Adjusting the share of Ni replaced by Co to obtain a chosen density of states near the Fermi level for Ni3RuSi8 (Pm-3m)

The aim of this part is to find the share of Ni replaced by Co at which the density of states near the Fermi level of Ni3RuSi8 (Pm-3m) reaches 0.398 states/eV per atom, to within 0.010 states/eV per atom, using PBE calculations in FLEUR. Only the settings 0, 33.3, 66.7 and 100 % were available for the runs.

At 33.3 %, the first calculation gives 0.286 states/eV per atom. As the value so far is too low and one run gives no direction, a second calculation at 100 % was carried out, with the result 0.457 states/eV per atom. A linear estimate from the last two runs puts the target near 77 %, so I chose the nearest available setting, 66.7 %, where the result is 0.400 states/eV per atom. This is close enough to the target of 0.398 states/eV per atom, so the search ended after three runs.